## Search over biaxial strain in the (11-20) plane for a set in-plane stress of AlInP2 (P3m1)

The question is which biaxial strain in the (11-20) plane brings the in-plane stress of AlInP2 (P3m1) to -2.916 GPa, within 0.300 GPa. Calculations with PET-MAD-S 1.6 in UPET 0.3.1 answer it. The available settings are -2, -1, +1 and +2 %. No others can be run.

Run one is at +1 %. It gives 1.435 GPa.

So far the result is too high. Since more stretching needs more tensile stress, the next setting is -2 %. It gave -2.848 GPa.

This is within the tolerance. The search ends.